The task is to find the pressure that gives NbN (rock salt) a volume per atom of 10.411 Å³. The result may differ from the target by 0.006 Å³. Each run uses PET-OMAD-S in UPET. We can run calculations at the following settings only: 0, 1.5, 3 and 4.5 GPa.

The first run is at 0 GPa. It gives 10.498 Å³. The current value is too high. From physics, pressure lowers the volume per atom. The search therefore moves to 1.5 GPa. This run gives 10.456 Å³.

A straight line through the two latest runs suggests about 3.1 GPa. The run is made at 3 GPa, the closest available setting. It gives 10.413 Å³. This value is close enough to 10.411 Å³. The search ends after three runs.